**Looking through crystals that contain oxygen for a given band gap**

The question is which of 11 crystals that contain oxygen has a band gap of 4.5 eV, within 0.2 eV. I calculated the band gap for one candidate at a time, with PBE in VASP 6.6.1.

Here is the formation energy of each candidate, taken from earlier calculations.

| candidate | structure | formation energy (eV/atom) |
|---|---|---|
| HfRuPb2O6 | C2/m | -1.7746 |
| Ca2MgMoO6 | I4/m | -2.6433 |
| Y3NbO7 | Cmmm | -3.3357 |
| Li2TiWO6 | Pmm2 | -2.3867 |
| LuYAl2O6 | Pmma | -3.3146 |
| GaFeSb2O6 | R3 | -1.3424 |
| Nb3VO8 | P2/m | -2.5462 |
| K2ScTa2O8 | P4/mmm | -2.3123 |
| CrWO6 | P4/mmm | -1.6418 |
| HfTiGe2O8 | Cmmm | -2.4176 |
| SiP2O7 | P6_3/m | -2.3087 |

I went by a trend seen in earlier results for crystals that contain oxygen. Those with a higher formation energy mostly have a smaller band gap. I started with Ca2MgMoO6, which gives 2.4 eV. The result is below the target. I moved to a crystal with a lower formation energy, LuYAl2O6 with -3.3146 eV/atom. It comes out at 4.5 eV. This is the one. The search among the crystals stops here.